The goal is to find the biaxial strain in the (100) plane at which the mean nearest-neighbour distance for BaSrF4 (P4/mmm) comes to 2.5480 Å, within 0.0010 Å. I ran PET-MAD-S 1.6 calculations in UPET at several settings. We can only run at -1, 0, +1 and +2 %, which means the closest match among those is the best we can report.

I started at 0 % and got 2.5600 Å. The value so far is too high. Since stretching a crystal usually moves its atoms apart, the next setting to try is −1 %, which gave 2.5476 Å. That's within the tolerance, so the search is done. Between the calculated settings, interpolation puts exactly 2.5480 Å at around −0.97 %.